We calculate the volume per atom of YInN2 (P4/nmm) with PET-MAD-S 1.6+D3(BJ) in UPET at several values of the strain along [110] under uniaxial stress until it equals 13.66 Å³ within 0.01 Å³. Only the settings -1.6, -0.8, 0, +0.8 and +1.6 % are available for runs.

Start at 0 %, which gives 13.53 Å³. Stretching a crystal usually gives it more volume. With the value too low, the search moves to +1.6 %, which gives 13.66 Å³. This is within the tolerance of the target, so the search ends.